Co2Ge (P6_3/mmc): setting the density of states near the Fermi level by pressure

We want to know at what pressure the density of states near the Fermi level of Co2Ge (P6_3/mmc) comes to 0.93 states/eV per atom, give or take 0.01 states/eV per atom. To find out, we run WC in GPAW. Before running these calculations, we relaxed all structures with r2SCAN. Runs can only be done at the following settings: 0, 5, 10 and 20 GPa.

The first setting is 10 GPa, which gives 0.98 states/eV per atom. The value is above the target, but from a single run we cannot tell the direction. A second run at 20 GPa gives 0.93 states/eV per atom. That falls within the tolerance, so the search is finished.